# A target maximum zone-centre phonon frequency without LO shift among crystals of three elements

We search 14 crystals of three elements for a maximum zone-centre phonon frequency without LO shift of 686 cm⁻¹, with a tolerance of 20 cm⁻¹. Candidates are calculated one by one using PBEsol in the unnamed code. For each candidate the mean nearest-neighbour distance is already known from previous calculations, as shown below.

```
candidate	structure	mean nearest-neighbour distance (Å)
AlGaIr2	P4/mmm	2.60
ZrTiSi	R3m	2.51
ScIrSi3	I4mm	2.43
Ga3AsP2	Imm2	2.37
TaNbSi4	P4/mmm	2.67
In5BN6	P31m	1.91
WMoC	I4_1md	2.06
WTeO6	R-3	1.90
GeSnO4	P6_3mc	1.76
SrSnO3	R-3c	2.15
Hf2TiN	Cmmm	2.16
PtIrSi	half-Heusler	2.43
ZrHfC2	R-3m	2.31
PbTiO3	cubic perovskite	2.12
```

For crystals of three elements, earlier results link a larger mean nearest-neighbour distance to a lower maximum zone-centre phonon frequency without LO shift in most cases. The choice of candidates follows this rule. Starting with GeSnO4, we get 1019 cm⁻¹. We need a lower value and therefore a larger mean nearest-neighbour distance. The next candidate, Hf2TiN (2.16 Å), yields 675 cm⁻¹. With this result the target of 686 cm⁻¹ is met, and the search among the crystals is complete.